# Identifying a crystal with a given mean nearest-neighbour distance among crystals that contain lanthanum

Objective: one of 11 crystals that contain lanthanum with a mean nearest-neighbour distance of 2.646 Å, to within 0.030 Å. Method: PET-OMat-S in UPET, one candidate per run. For guidance, the already known mean atomic mass of the candidates is tabulated below.

| candidate | structure | mean atomic mass (u) |
|---|---|---|
| LaY3Al8 | C2/m | 51.8 |
| LaMg2Pd9 | R-3m | 95.4 |
| LaAlInAu3 | P2/m | 145.3 |
| LaGaO3 | R-3c | 51.3 |
| La5SbN4 | C2/m | 87.2 |
| Ba2LaNi3O7 | Pmmm | 54.0 |
| LaIr2As2 | P4/nmm | 134.6 |
| LiLaCdP2 | Pmmm | 64.0 |
| LaCe2Ir9 | R3m | 179.1 |
| LaTaZn2N4 | I-4m2 | 63.3 |
| LaNi2Sn2 | I4/mmm | 98.7 |

The selection is guided by earlier results for crystals that contain lanthanum: in these, mean atomic mass and mean nearest-neighbour distance mostly increase together. The first candidate, LaGaO3, gives a mean nearest-neighbour distance of 2.087 Å. The last value lies below the target. Moving to a higher mean atomic mass, LaIr2As2 (134.6 u) is calculated, and 2.654 Å is obtained. As this result lies within tolerance of the target value, this crystal is the one sought.